The question is at which biaxial strain in the (001) plane the minimum direct gap of AlGaCu2Te4 (I-4) reaches 0.702 eV, within 0.005 eV. Calculations with PBEsol in VASP 6.6.1 are used to answer it. Runs can be carried out at -0.5, 0, +0.5 and +1 %, and at no other setting.

A first run at 0 % gives 0.667 eV. The target lies above this value. A second run at +0.5 % is needed to see which way the value moves. It returns 0.633 eV. A linear estimate from the last two results points to about -0.51 %. The closest setting that can be used is -0.5 %. It yields 0.702 eV. At -0.5 %, the value of 0.702 eV lies close enough to 0.702 eV. The search is complete after three runs.